Picking out one of the bismuth-doped crystals with a given change in volume per atom

Among 9 bismuth-doped crystals, which one has a change in volume per atom of 1.276 %, within 0.100 %? We calculate the change in volume per atom one candidate at a time with MACE-MPA-0 in MACE.

The earlier calculations give us the distance to the site's neighbours of every candidate, as the table shows:

| candidate | crystal structure | defect | mean distance to neighbours (Å) |
|---|---|---|---|
| CaLa2SnO6 | R-3 | Bi-doped, cell of 40 atoms | 2.29 |
| HfTi2VO8 | Cmm2 | Bi-doped, cell of 24 atoms | 2.32 |
| SiGe4Sn | P2_1 | Bi-doped, cell of 36 atoms | 2.73 |
| Pt3Sn | Cmmm | Bi-doped, −1.5% biaxial strain in the (110) plane, cell of 32 atoms | 2.93 |
| Cu3AsS4 | I-42m | Bi-doped, cell of 32 atoms | 2.72 |
| Pb3SeS2 | I4/mmm | Bi-doped, cell of 30 atoms | 3.15 |
| Zr7HfN8 | C2/m | Bi-doped, cell of 32 atoms | 2.44 |
| Ga4GeSb2Se | I-42m | Bi-doped, cell of 40 atoms | 2.74 |
| Si4Ge | Cm | Bi-doped, cell of 30 atoms | 2.65 |

Among earlier results for bismuth-doped crystals, those with a larger distance to the site's neighbours mostly have a smaller change in volume per atom, so that is what guides the choice here.

Our first pick is Bi-doped HfTi2VO8. It comes out at 11.878 %. The value lies above the target. A crystal with a larger distance to the site's neighbours should help, so Bi-doped Pb3SeS2 (3.15 Å) is next, giving 1.252 %. So Bi-doped Pb3SeS2 is our answer, at 1.252 % against a target of 1.276 %, found in two runs.